For Ta2WCN2 (Amm2), runs with PBEsol in Quantum ESPRESSO were used to locate the thickness of a film with (010) faces that gives a work function of 4.547 eV ± 0.004 eV. Results exist for the settings 4.4, 5.8, 7.3 and 8.8 Å only. Intermediate settings were not computed.

At 5.8 Å, the initial calculation yields 4.494 eV.

Being too low, the result calls for a second run. With no direction known from one run, 4.4 Å is chosen, giving 4.313 eV.

As the previous step increased the distance from the target, the next run is at 8.8 Å, on the opposite side. It yields 4.546 eV.

With this result the target of 4.547 eV is met within the tolerance, and the search ends.